A maximum zone-centre phonon frequency without LO shift of 351.40 cm⁻¹, within 20.00 cm⁻¹, is sought among 12 crystals that contain aluminium. Candidates are calculated one after another with MACE-MPA-0 in MACE 0.3.16. The table lists the candidates with their mean nearest-neighbour distance. The values come from earlier calculations.

\begin{tabular}{lrr}
\hline
candidate & structure & mean nearest-neighbour distance (Å) \\
\hline
La2AlFeO6 & Fm-3m & 2.07 \\
Al3CuRu & I4mm & 2.57 \\
CaAl2PbO6 & P4/mmm & 2.06 \\
BaHfAl2O6 & Imm2 & 2.00 \\
Al4SiO8 & C2/m & 1.78 \\
Al4InAs2P3 & Imm2 & 2.42 \\
LuAlSe3 & C2/m & 2.58 \\
Al7CoCu4 & Cmm2 & 2.45 \\
Al2NiAgRu & I4mm & 2.52 \\
Al3Ag & P4/mmm & 2.85 \\
Al3In2As4N & Cm & 2.31 \\
AlIn2N3 & P6\_3mc & 2.03 \\
\hline
\end{tabular}

In crystals that contain aluminium, the mean nearest-neighbour distance and the maximum zone-centre phonon frequency without LO shift mostly move in opposite directions, as earlier results show. Those with a larger mean nearest-neighbour distance thus tend to have a lower maximum zone-centre phonon frequency without LO shift. This guided the search.

Al3Ag is calculated first. Its maximum zone-centre phonon frequency without LO shift comes out as 250.80 cm⁻¹. This lies below the target. A smaller mean nearest-neighbour distance is needed. LuAlSe3 has 2.58 Å and gives 321.93 cm⁻¹. A straight line through the last two results puts the target at a mean nearest-neighbour distance of about 2.47 Å. Of the remaining candidates, Al7CoCu4 comes nearest, with 2.45 Å. It gives 354.01 cm⁻¹. This crystal is the one sought. The search needed three runs in total.